### Which share of Cu replaced by Pt gives LaCu5 (P6/mmm) the wanted volume per atom

The question was at which share of Cu replaced by Pt the volume per atom of LaCu5 (P6/mmm) reached 18.1 Å³, within 0.1 Å³. We answered it with PET-OMat-S calculations in UPET 0.3.1. The answer had to come from runs at 0, 40, 60, 80 and 100 %. Those were the only settings allowed.

First we tried 80 %. That gave 18.3 Å³. The value lay above the target. One run could not tell us which way to move. At 100 %, we got 19.0 Å³. That moved away from the target. So the next run was at 60 %, on the other side. It gave 17.7 Å³. We stopped here. The neighbours 60 % and 80 % gave results on either side of the target of 18.1 Å³, but both fell outside the tolerance. The closer was 80 %, at 18.3 Å³. Interpolating linearly between them gave roughly 73 %.